Finding the biaxial strain in the (11-20) plane that gives AlGaInN3 (P3m1) the right band gap

To settle which biaxial strain in the (11-20) plane yields a band gap of 1.198 eV for AlGaInN3 (P3m1), within 0.002 eV, a series of PBEsol calculations was run in FLEUR MaX-R8.1. The crystal structures used here had previously been brought to equilibrium with PBE. Runs are available at -1.5, -0.75, 0, +0.75 and +1.5 % and at no other settings.

To begin with, a run at 0 % gives 1.181 eV. This result is below the target, and one run alone cannot show which way the setting should move, so the next run is made at +0.75 %, giving 1.107 eV. Since the last step led in the wrong direction, the next calculation goes to the opposite side, at -1.5 %, and yields 1.203 eV. The runs at -1.5 % and 0 % fall on either side of the target, so the next one goes to -0.75 %, between them, giving 1.198 eV. The result sits close enough to the target to count as a hit, and the search finishes after four runs.